## Which strain along [001] under uniaxial stress gives PtMo (Pmma) the wanted Fermi velocity

At which strain along [001] under uniaxial stress does the Fermi velocity of PtMo (Pmma) reach 5.944 ×10⁵ m/s, within 0.020 ×10⁵ m/s? This is answered with HSE06 calculations in the unnamed code. Calculations can be carried out only at the following settings: -1, -0.5, 0, +0.5 and +1 %.

At 0 %, the first run gives 5.773 ×10⁵ m/s. This is too low, and one run does not show which way to go, so a second run is made at +0.5 %. It gives 5.865 ×10⁵ m/s.

Next, a linear estimate through the last two runs gives about +0.93 %, so the run is made at +1 %, the nearest available. It gives 5.950 ×10⁵ m/s. The search is complete, since this value is within the tolerance.